**Searching crystals of space group P3m1 for a target minimum direct gap**

The search covers 14 crystals of space group P3m1 and looks for a minimum direct gap of 1.16 eV ± 0.07 eV. Each candidate gets its own r2SCAN calculation in GPAW. Structure relaxation precedes these calculations and uses PBEsol. For every candidate, the mean atomic mass is known in advance:

```
candidate   mean atomic mass (u)
MgPbTeSe                   109.5
Zn3SeS2                     56.5
ScGa2InN4                   44.4
Ga3AlN4                     36.5
CsTiTlCl6                   66.4
BaAlSiH                     48.4
ScGaN2                      35.7
Ga2AsP                      61.3
ZnCdSeS                     72.2
ScAl2InN4                   33.7
BeCd3Se2S2                  71.0
ScGa2N3                     37.7
Si2Sn                       58.3
YAgSO                       61.2
```

Among crystals of space group P3m1, earlier results show that a higher mean atomic mass mostly goes with a smaller minimum direct gap. This guides the choice. The first calculation treats ScGa2N3 and yields 2.65 eV. Since the value is too high, we choose ZnCdSeS, whose mean atomic mass is higher at 72.2 u. Its result is 1.16 eV. This crystal meets the target of 1.16 eV. The search ends after two runs.